### Screening crystals of space group Cm that contain bromine for a target band gap

The task is to find which of 10 crystals of space group Cm that contain bromine has a band gap of 4.6 eV, within 0.2 eV. The band gap is calculated for one candidate at a time with rev-vdW-DF2 in VASP. The table below lists the mean nearest-neighbour distance of each candidate, taken from earlier calculations.

| candidate | mean nearest-neighbour distance (Å) |
|---|---|
| Be2BrCl3 | 2.0609 |
| CoNi2BrCl5 | 2.4024 |
| Mn2As3P2BrCl2 | 2.4355 |
| CrFeBr4 | 2.5717 |
| ZrHfBrCl5 | 2.5363 |
| Be2IBr3 | 2.2370 |
| ZrHfBr5Cl | 2.6180 |
| Be2Br3Cl | 2.1159 |
| CdSnIBr3 | 2.8687 |
| Ni3BrCl5 | 2.3975 |

The selection relies on a trend seen in earlier results for crystals of space group Cm that contain bromine: a larger mean nearest-neighbour distance mostly accompanies a smaller band gap. For the first candidate, Be2BrCl3, the band gap comes out as 5.9 eV. Since the value exceeds the target, the search moves to a larger mean nearest-neighbour distance and takes Be2IBr3 (2.2370 Å). Its result is 4.7 eV. With this result the target of 4.6 eV is met within the tolerance, and the search among the crystals ends here.